At which pressure does the density of Si3Ge3PbC (R3m) reach 5.355 g/cm³? A deviation of 0.020 g/cm³ is allowed. The runs use PBE in Quantum ESPRESSO 7.5. The settings at which a calculation may be performed are restricted to 0, 1.5, 3 and 6 GPa.

At 0 GPa, the first run yields 5.245 g/cm³.

So far the result was too low. It is known that pressure raises the density. That pointed to 1.5 GPa as the next setting. The run gave 5.349 g/cm³.

The target is met within the tolerance. That ends the search after two runs.